## Search for the biaxial strain in the (110) plane that sets the density of TaNbC2 (P4/mmm)

Using PBEsol in GPAW, runs at several settings of the biaxial strain in the (110) plane are made until the density of TaNbC2 (P4/mmm) lies within 0.040 g/cm³ of 10.986 g/cm³. Calculations are available only at -1, 0, +1 and +2 %.

At +1 %, the first run yields 11.098 g/cm³.

The value so far is too high. Since stretching a crystal usually lowers its density, the next setting is +2 %, which gives 10.922 g/cm³.

No setting meets the target. The target lies between the results for the neighbouring settings +1 % and +2 %, but neither is within the tolerance. The closest is +2 %, with 10.922 g/cm³. Linear interpolation between the two results reaches 10.986 g/cm³ at about +1.6 %.